**Determination of the strain along [110] under uniaxial stress that gives SrNbO3 (cubic perovskite) a specified mean nearest-neighbour distance**

Calculations with LDA in SIESTA 5.4.2 are used to find the strain along [110] under uniaxial stress that brings the mean nearest-neighbour distance of SrNbO3 (cubic perovskite) to 2.1502 Å within 0.0006 Å. Calculations are available only at the following settings: -1.5, -1, -0.5 and 0 %.

A first calculation at 0 % yields 2.1618 Å.
At this stage the result is too high. It is known that stretching a crystal usually moves its atoms apart. The search therefore moves to −0.5 %, where the value is 2.1579 Å.
From a straight line through the previous two points, the target should be reached at roughly −1.49 %. The next run, at −1.5 %, gives 2.1501 Å.
The result is close enough to the target, and the search stops after three runs.

For reference, the complete set of runs is tabulated below in the sequence in which they were carried out.

```
strain (%)  mean nearest-neighbour distance (Å)
0                                        2.1618
−0.5                                     2.1579
−1.5                                     2.1501
```